At what pressure does the lattice parameter a of WSe2 (R3m) come to 3.2629 Å, within 0.0010 Å? Calculations with PBE+D3(BJ) in GPAW 26.7.0 will settle this. The calculations are limited to a fixed set of settings, namely 0, 1, 2 and 3 GPa, and no values in between are available.

The first run, at 0 GPa, gives 3.2821 Å. The value so far is too high. Since pressure usually shortens the lattice parameters, the next setting should lie on the side this indicates, and so we take 1 GPa, which gives 3.2722 Å.

The straight line through the two most recent results crosses the target close to 1.9 GPa. So we run at 2 GPa, the nearest setting, and get 3.2629 Å. That meets the tolerance, and we can stop after three runs.